One of 13 crystals that contain tin is to be identified whose formation energy comes to −0.254 eV/atom, within 0.050 eV/atom. The candidates are calculated in turn with PET-MAD-S 1.6 in UPET.

Values of the mean nearest-neighbour distance are available for every candidate from prior calculations. They are given in the table.

\begin{tabular}{lr}
\hline
candidate & mean nearest-neighbour distance (Å) \\
\hline
Cs4SnPb3I12 (Im-3m) & 3.411 \\
GeSn2C (Pmn2\_1) & 2.304 \\
Sn2Pb3Se5 (C2/m) & 3.036 \\
LiCu3Sn2 (P-3m1) & 2.518 \\
SiSnPb (Pm) & 2.619 \\
InAuSn2 (P4/mmm) & 3.203 \\
LaPt2Sn (P4/mmm) & 3.040 \\
Ge2SnSe3 (P-3m1) & 2.862 \\
InAgSn (R3m) & 2.979 \\
SrSnS3 (R3m) & 2.739 \\
Si4Ge5Sn (I-4m2) & 2.434 \\
BeSnTeC (I2\_12\_12\_1) & 2.153 \\
Zr3GeSnC3 (R3m) & 2.229 \\
\hline
\end{tabular}

The selection relies on a trend found earlier for crystals that contain tin: a larger mean nearest-neighbour distance mostly accompanies a lower formation energy.

The first calculation, for Cs4SnPb3I12, yields a formation energy of −1.290 eV/atom.

The result falls short of the target. The next candidate is therefore SiSnPb, whose mean nearest-neighbour distance is smaller at 2.619 Å. Its result is 0.239 eV/atom.

A straight line through the last two results places the target at a mean nearest-neighbour distance of about 2.874 Å. Of the remaining candidates, Ge2SnSe3 comes nearest (2.862 Å), and it gives −0.221 eV/atom.

This is the crystal that was looked for, and the search stops here.